## Search over thickness of a film with (10-10) faces for a wanted surface energy in ThRh2 (P6_3/mmc)

Runs with MACE-MPA-0 in MACE are to find the thickness of a film with (10-10) faces at which the surface energy of ThRh2 (P6_3/mmc) is 1.526 J/m², within 0.001 J/m². Choice of setting is restricted to 4, 8.1, 12.1 and 16.2 Å.

The first setting, 16.2 Å, gives 1.529 J/m².

With the first run at an end of the range and its value too high, only one direction is left. Running 12.1 Å gives 1.526 J/m². This lies within tolerance. No further runs are needed.